# Search over share of Se replaced by S for a target electron affinity in PbSe (single layer)

The target is an electron affinity of 2.881 eV ± 0.020 eV for PbSe (single layer). The share of Se replaced by S is varied, and each setting is evaluated with PBEsol in GPAW. The runs are restricted to the settings 0, 25, 50, 75 and 100 %.

The search was started at 25 %, where a value of 3.213 eV was obtained.

A value above the target was obtained, and one run alone gives no direction, so 50 % was tried next, with the result 3.152 eV.

Since the target was approached but not reached, the setting was taken further to 75 %, where 2.975 eV was obtained.

From a straight line through the last two points, the target is expected at approximately 88 %, so the nearest available setting, 100 %, was used next, giving 2.876 eV.

The required value of 2.881 eV is reproduced within the tolerance. No further settings were tried.